For SrB6 (Pm-3m), we are looking for the strain along [110] under uniaxial stress that gives a mean nearest-neighbour distance of 1.8720 Å within 0.0009 Å. Each run is a PET-OMAD-S calculation in UPET 0.3.1. Only -2.4, -1.6, -0.8 and 0 % are open to us as settings for the runs.

At 0 %, the starting point, the result is 1.8904 Å.

So far the result is too high. Since stretching a crystal usually moves its atoms apart, we moved to -1.6 % next, and that gave 1.8780 Å.

A linear estimate from the last two runs points to about -2.37 %. The nearest available setting is -2.4 %, and it gives 1.8724 Å.

That result falls inside the tolerance, which completes the search.